At what biaxial strain in its plane does the work function of TaWS4 (single layer) come to 6.122 eV (within 0.002 eV)? To find out, we ran LDA calculations in SIESTA 5.4.2. Runs can only be done at the following settings: -3, -1.5, 0, +1.5 and +3 %.

Our first run is at 0 %, with a result of 6.161 eV. The value is too high, but one run does not show the direction. We try +1.5 % next and get 6.216 eV.

The last two runs, joined by a straight line, point to about -1.1 %. So we take -1.5 %, the closest available setting, which gives 6.123 eV. The target of 6.122 eV is met within the tolerance, and the search ends here.

All runs mentioned so far are listed below in the order they were carried out.

| strain (%) | work function (eV) |
|---|---|
| 0 | 6.161 |
| 1.5 | 6.216 |
| -1.5 | 6.123 |